At which biaxial strain in the (0001) plane does In6SbAs2P3 (P3m1) have a density of 5.28 g/cm³, within 0.01 g/cm³? Calculations with PBEsol in VASP provide the answer. The calculations can only be run at the following settings: -1.5, -1, -0.5 and 0 %.

Our first run is at -1 %. It gives 5.32 g/cm³. As stretching a crystal usually lowers its density, and the present value is too high, the search moves towards 0 %. With this setting we obtain 5.24 g/cm³.

The linear estimate from the last two runs is about -0.50 %. The nearest available setting is -0.5 %, and there the value is 5.28 g/cm³. The result therefore meets the target of 5.28 g/cm³ within the tolerance, and we end the search.